At which biaxial strain in the (0001) plane does the minimum optical phonon frequency of Si (R-3) reach 124.0 cm⁻¹, within 0.8 cm⁻¹? Calculations with SCC-DFTB in DFTB+ 25.1 are used to find it. Runs are possible at -2, -1, 0, +1 and +2 % only.

At 0 %, the result is 133.6 cm⁻¹.

Too high. To find the direction, a second run follows at -2 %, giving 124.5 cm⁻¹.

This is within the tolerance, and the search ends after two runs.